A change in volume per atom of 3.50 %, within 0.20 %, is sought among 11 phosphorus-doped crystals, calculating the candidates one by one with PBEsol in VASP 6.6.1.

The following table gives, for each candidate, the distance to the site's neighbours obtained in earlier calculations.

| candidate | crystal structure | defect | mean distance to neighbours (Å) |
|---|---|---|---|
| WMo3C4 | P-6m2 | P-doped, cell of 24 atoms | 2.30 |
| NbInC2 | P6_3mc | P-doped, cell of 32 atoms | 2.43 |
| Ti2MoCN2 | P-6m2 | P-doped, cell of 24 atoms | 2.32 |
| Si7Sn | I-42m | P-doped, cell of 32 atoms | 2.34 |
| Zr3HfCN3 | P3m1 | P-doped, cell of 32 atoms | 2.43 |
| VSi3C4 | P3m1 | P-doped, cell of 32 atoms | 2.16 |
| Al2In3As5 | Cm | P-doped, cell of 30 atoms | 2.51 |
| VC | rock salt | P-doped, cell of 32 atoms | 2.26 |
| Na2Mn2SbAs | P4mm | P-doped, cell of 24 atoms | 2.39 |
| Pb3SeS2 | P2/m | P-doped, cell of 24 atoms | 2.88 |
| ZnCd2SeS2 | Imm2 | P-doped, cell of 30 atoms | 2.40 |

The choice is guided by earlier results for phosphorus-doped crystals, in which the change in volume per atom is mostly smaller where the distance to the site's neighbours is larger.

The calculation for P-doped Zr3HfCN3, taken first, yields 2.55 %. This result is too low, so a crystal with a smaller distance to the site's neighbours is taken next: P-doped Na2Mn2SbAs, with a distance to the site's neighbours of 2.39 Å. It gives -1.06 %. For P-doped Na2Mn2SbAs, the result departs from the target despite the rule of thumb. The distance to the site's neighbours is evidently not the only factor, and the search proceeds. Since the result is too low, P-doped VC is taken next, with its smaller distance to the site's neighbours of 2.26 Å. It gives 3.45 %. This crystal is therefore the one sought, found after three runs.